We now use ABINIT 10.8.3 and PBEsol to find out at what pressure the lattice parameter a of GaAs (zinc blende) comes to 5.59 Å, allowing a tolerance of 0.01 Å. Runs are possible at 0, 1, 2 and 3 GPa, and at no other settings in between or beyond these.

Our first calculation is at 0 GPa. The result is 5.66 Å.

With the value currently too high, we can use the fact that pressure usually shortens the lattice parameters. This points us to 2 GPa, which gives 5.61 Å.

Fitting a straight line to the last two runs puts the target at about 2.8 GPa. Running at the nearest available setting, 3 GPa, we obtain 5.59 Å.

That is close enough to the target of 5.59 Å, and we can stop.